At which biaxial strain in the (0001) plane does the strain normal to the plane of C (R-3m) reach -0.402 %, within 0.040 %? Calculations with rev-vdW-DF2 in Quantum ESPRESSO 7.5 answer this. Sampling is restricted to -2, -1, +1 and +2 %, with nothing in between.

With +1 % as the starting point, the value is 0.192 %. Since the value is too high and a single run cannot tell the direction, -2 % is tried next, giving -0.411 %. The target of -0.402 % is met within the tolerance, and the search is complete after two runs. Exactly -0.402 % would correspond, by interpolation, to about -1.96 %.